**Finding the strain along [11-20] under uniaxial stress that gives AlGaIn2N4 (P3m1) a chosen density**

Using PBEsol in VASP 6.6.1, we look for the strain along [11-20] under uniaxial stress that brings the density of AlGaIn2N4 (P3m1) to 6.014 g/cm³, within 0.004 g/cm³. The set of allowed settings is limited to -1.6, -0.8, 0, +0.8 and +1.6 %.

As a starting point, we take 0 %. The result is 6.037 g/cm³. At this point the value is too high. It is known that stretching a crystal usually lowers its density, so the search moves to +0.8 %. The result there is 6.015 g/cm³. That is close enough to 6.014 g/cm³, and no further runs are needed.